**Finding the biaxial strain in the (001) plane that gives BaSrTi2O6 (P4mm) its target band gap**

At which biaxial strain in the (001) plane does the band gap of BaSrTi2O6 (P4mm) come to 1.87 eV, within 0.01 eV? We answer this with PBEsol runs in Quantum ESPRESSO 7.5. The setup allows runs at -1.5, 0, +1.5 and +3 % and at no other settings.

We start at 0 % and get 1.84 eV.
Below target, direction unknown. Second run at +1.5 %: 1.80 eV.
Drawing a straight line through the last two points puts the target near -1.1 %. At -1.5 %, the nearest option, we obtain 1.87 eV.
This is within the tolerance, so the search stops here.